A crystal is sought among 11 films with (100) faces whose ionisation energy lies within 0.07 eV of 5.00 eV. The candidates are calculated in turn with PBEsol, run in Quantum ESPRESSO.

Earlier calculations give the following values of band gap for the candidates.

```
candidate             crystal structure                    film  band gap (eV)
Ga5P4N(100)                        Imm2                   5.6 Å           0.50
BaSrTiSnO6(100)                     I-4                  11.3 Å           2.51
NbGaO4(100)                       I-4m2                   5.7 Å           1.96
Li2GeO3(100)                     Cmc2_1                   9.6 Å           3.76
Ga3SbAs2(100)                        C2                   6.2 Å           0.20
Al2Ga2In2Sb3As3(100)                  –  8 Å, Sb at the surface           0.31
Ga3In2As4P(100)                   I-4m2                   6.1 Å           0.17
CuAgS(100)                         Cmcm                   7.8 Å           1.43
CsSrBr3(100)                       Pnma                  16.8 Å           4.12
SnSiO4(100)                      Pmn2_1                   7.4 Å           0.59
GeO2(100)                      P4_12_12                   5.0 Å           3.56
```

Earlier results for films with (100) faces show that those with a larger band gap mostly have a higher ionisation energy. This guides the choice of candidates.

The search begins with GeO2(100), and the result is 8.42 eV. A candidate with a smaller band gap should bring the value down. The next one is Ga3In2As4P(100), whose band gap is 0.17 eV, and it gives 4.92 eV. A straight line through the last two results puts the target at a band gap of about 0.25 eV. Of the remaining candidates, Ga3SbAs2(100) comes nearest (0.20 eV) and gives 4.97 eV. The search ends here after three runs: this crystal meets the target.